# Finding the biaxial strain in the (10-10) plane that gives Sc2Al (P6_3/mmc) a chosen mean nearest-neighbour distance

This section records a search for the biaxial strain in the (10-10) plane at which the mean nearest-neighbour distance of Sc2Al (P6_3/mmc) equals 2.8741 Å to within 0.0008 Å. All runs used PBEsol in VASP. Calculations are possible at -0.5, 0, +0.5 and +1 % only, and at no other setting.

The first run, at 0 %, gives 2.8825 Å.
So far the value is too high. Since stretching a crystal usually moves its atoms apart, I moved to -0.5 %, which gives 2.8742 Å.
The result meets the target of 2.8741 Å within the tolerance, so the search ends after two runs.